**Finding the pressure at which ZrTiO4 (P-4m2) reaches a given volume per atom**

The volume per atom of ZrTiO4 (P-4m2) depends on the pressure. We seek the setting that gives 10.148 Å³, within 0.020 Å³, using calculations with PBEsol in GPAW 26.7.0. The search is restricted to the settings at which runs can be performed, namely 0, 2, 4 and 8 GPa.

The calculation at 0 GPa, our starting point, gives 10.367 Å³. As the value found so far is too high and pressure lowers the volume per atom, the search continues with 2 GPa. The result at this setting is 10.253 Å³.

From a linear estimate based on the last two runs, the target should be reached at about 3.8 GPa. The run at 4 GPa, the nearest possible setting, gives 10.149 Å³. This lies within the tolerance of the target, and the search ends here after three runs.